## Finding the pressure that gives Mg (hcp) a target mean nearest-neighbour distance

The aim is to find the pressure at which Mg (hcp) has a mean nearest-neighbour distance of 3.1299 Å (tolerance 0.0090 Å). Calculations were run with r2SCAN in the unnamed plane-wave code. The available settings are limited to 0, 2, 4, 6 and 8 GPa.

Run 1 is at 6 GPa and gives 3.0273 Å.

The current value is too low, and pressure usually brings the atoms closer together. The search therefore continued with 4 GPa, which produced 3.0619 Å.

A straight line through the last two runs reaches the target at about 0.1 GPa. The nearest available setting is 0 GPa, which gives 3.1492 Å.

Since the results at 0 GPa and 4 GPa bracket the target, the next run is at 2 GPa, which gives 3.1019 Å.

The settings 0 GPa and 2 GPa are adjacent, and their results bracket 3.1299 Å. Neither is close enough, so no setting is accepted. The nearest result is 3.1492 Å, from 0 GPa, and a straight line between the two points crosses the target at about 0.8 GPa.